### Search for a target minimum direct gap among crystals of three elements

Which of 8 crystals of three elements has a minimum direct gap of 1.30 eV, within 0.10 eV? The minimum direct gap is calculated for one candidate at a time with HSE03 in VASP 6.6.1. Before these calculations, the structures were relaxed with r2SCAN.

Known values of mean atomic mass for the candidates are as follows.

| candidate | structure | mean atomic mass (u) |
|---|---|---|
| Mg4As2Se | P-6m2 | 46.58 |
| ScH2F | P4/mmm | 16.49 |
| BaTiO3 | P6_3/mmc | 46.64 |
| Al3SbAs2 | P3m1 | 58.76 |
| HfTi3O8 | C2/m | 37.51 |
| LaYCl6 | P-6 | 55.06 |
| In2SbP | P-4m2 | 95.59 |
| GaAlN2 | P3m1 | 31.18 |

The choice is guided by earlier results for crystals of three elements, in which the minimum direct gap is mostly smaller where the mean atomic mass is higher.

For ScH2F, the first candidate, the minimum direct gap comes out as 3.43 eV. To lower the result, BaTiO3, with a higher mean atomic mass of 46.64 u, is calculated next: 2.85 eV. The value is too high. Al3SbAs2 is calculated next, because its mean atomic mass of 58.76 u is higher. The result is 1.30 eV. It is thus the crystal sought, found after three runs.